### Matching a target electron affinity within films that contain sulfur

The aim is to find, among 14 films that contain sulfur, a crystal whose electron affinity is within 0.10 eV of 3.43 eV. Each candidate is calculated in turn with PBE in SIESTA 5.4.2. The calculations use structures previously relaxed with PBEsol. The band gap of each candidate, known from earlier calculations, is listed below.

\begin{tabular}{lrrr}
\hline
candidate & crystal structure & film & band gap (eV) \\
\hline
Be3HgSe2S2(11-20) & R3m & 5.5 Å & 1.44 \\
NaS(11-20) & P6\_3/mmc & 11.1 Å & 1.25 \\
Pb6SeS5(010) & C2/m & 12.6 Å & 1.00 \\
LiGaSeS(100) & Pmn2\_1 & 9.7 Å & 2.09 \\
MgCd3Te2S2(11-20) & R3m & 4.3 Å & 2.53 \\
Zr3Sn3Se2S10(110) & – & 8 Å, Se at the surface & 0.72 \\
Zn3W3S4O8(001) & – & 7 Å, S at the surface & 1.89 \\
Zn3Hg2SeS4(11-20) & R3m & 7.9 Å & 1.94 \\
NaLaS2(110) & I4\_1/amd & 8.1 Å & 2.38 \\
LiNbS2(10-10) & P6\_3/mmc & 5.8 Å & 0.22 \\
Zn2SeS(010) & Cm & 9.7 Å & 2.51 \\
Sr2MgB2S6(100) & C2/m & 9.7 Å & 1.60 \\
Zn2CdHgS4(010) & Cm & 5.9 Å & 2.35 \\
ZnS(11-20) & P6\_3mc & 3.8 Å & 3.61 \\
\hline
\end{tabular}

The choice uses the trend found earlier for films that contain sulfur: a larger band gap mostly comes with a smaller electron affinity.

First, Zr3Sn3Se2S10(110) is calculated, giving 5.13 eV. This is too high, so a crystal with a larger band gap follows: Zn2CdHgS4(010) (2.35 eV), which gives 3.48 eV. The search therefore ends here, with this crystal as the one sought.